## Screening films that contain aluminium by ionisation energy

The task is to find which of 10 films that contain aluminium comes to an ionisation energy of 4.79 eV, allowing 0.05 eV. The candidates are calculated with LDA in CP2K, one at a time. Before these calculations, the crystal structures were relaxed with PBE, which is another method. For each candidate, the band gap has been calculated before, and the values are given in the table below.

| candidate | crystal structure | film | band gap (eV) |
|---|---|---|---|
| Al3In3Sb2AsP3(10-10) | P31m | 18.9 Å | 0.354 |
| Al2Ga3Sb5(11-20) | R3m | 8.8 Å | 0.691 |
| Al3Ga3Bi2SbAs3(010) | Cm | 19.2 Å | 0.297 |
| Al2AsP(11-20) | R3m | 6.0 Å | 0.296 |
| AlIn2Cu3O6(010) | C2/m | 4.8 Å | 0.216 |
| GaAlN2(100) | Pmn2_1 | 4.8 Å | 1.521 |
| YAlO3(11-20) | R-3c | 5.3 Å | 3.823 |
| Al2GaAs2N(100) | Imm2 | 5.7 Å | 0.597 |
| InAlSb2(11-20) | P3m1 | 9.1 Å | 1.011 |
| AlGa2Sb2As(010) | – | 9 Å, As at the surface | 0.725 |

For films that contain aluminium, previous calculations suggest that a larger band gap usually goes together with a higher ionisation energy. The search made use of this trend.

The search starts with AlIn2Cu3O6(010), which gives 4.71 eV.

The result lies below the target, so Al3In3Sb2AsP3(10-10) is tried next, as its band gap is larger (0.354 eV). It gives 4.60 eV.

With Al3In3Sb2AsP3(10-10), the value moved away from the target instead of closer, which shows that the band gap does not decide everything. The search therefore continues. Since the result is below the target, a crystal with a larger band gap is chosen next. This is Al2Ga3Sb5(11-20), whose band gap is 0.691 eV, and it gives 4.83 eV.

Since this lies within the tolerance, this crystal is the one being searched for.